We determine the biaxial strain in the (0001) plane at which the density of W2N (P-31m) reaches 16.72 g/cm³ to within 0.02 g/cm³, using PBE calculations in Quantum ESPRESSO 7.5. The settings considered here are limited to -2, -1, 0, +1 and +2 %.

Starting at 0 %, we obtain 16.97 g/cm³. The result to date is too high. It is established that stretching a crystal usually lowers its density, so the search continues with +2 %, for which a value of 16.72 g/cm³ is obtained. Agreement with 16.72 g/cm³ is thus achieved within the tolerance, concluding the search after two runs.